The lattice parameter a of ScInCdO4 (R3m) as a function of pressure

The task is to find the pressure that brings the lattice parameter a of ScInCdO4 (R3m) to 3.455 Å within 0.004 Å. To this end, calculations were performed with PBE in CP2K. The available settings are limited to 0, 3, 6 and 12 GPa, and calculations at intermediate values are not possible.

The initial run was made at 3 GPa and produced 3.478 Å. The value obtained so far is too high. Since pressure usually shortens the lattice parameters, the next run was made at 6 GPa, which gives 3.456 Å. This lies within the tolerance of the target, and the search is concluded after two runs.